Among 10 films that contain indium, we look for one with an ionisation energy of 5.62 eV within 0.04 eV, calculating candidates one at a time with r2SCAN in VASP. The calculations use structures previously relaxed with PBE. Values of band gap for all candidates, taken from earlier calculations, are as follows.

```
candidate,crystal structure,film,band gap (eV)
Sc3In2N5(110),I4/mmm,6.9 Å,0.950
GaIn4As3P2(100),Imm2,6.4 Å,0.678
Ga2In3P5(100),I-4m2,8.2 Å,1.520
GaInN2(010),Cm,8.5 Å,0.981
AlIn2Sb2As(11-20),P3m1,6.7 Å,0.598
AlIn2P3(10-10),P-3m1,6.6 Å,0.310
In5AsP4(100),I-4m2,8.5 Å,1.397
In2AsP(11-20),R3m,4.3 Å,1.998
GaIn2Sb3(100),I-4m2,9.2 Å,0.705
InSb(110),zinc blende,9.4 Å,0.951
```

Among films that contain indium, a larger band gap has mostly gone with a higher ionisation energy in earlier results. The choice is guided by this.

AlIn2Sb2As(11-20) comes first and gives 5.09 eV.

Since the result is too low, we turn to a larger band gap and take GaInN2(010) (0.981 eV). It gives 5.65 eV.

The search therefore ends here, with this crystal as the one sought.